At which pressure does the effective electron mass of H4C4NO (C2/c) come to 1.698 mₑ, within 0.040 mₑ? Calculations with r2SCAN+D4 in VASP 6.6.1 are used to answer this. Runs can be performed at 0, 1.5, 3 and 4.5 GPa, and at no other setting.

A first calculation at 0 GPa gives 2.160 mₑ. The first run used the extreme setting at one end of the available range, and its value was already too high. Only settings on one side of it could therefore bring the value down, and the next run used 1.5 GPa, which gave 1.724 mₑ. This meets the target within the tolerance. In total, two runs were needed.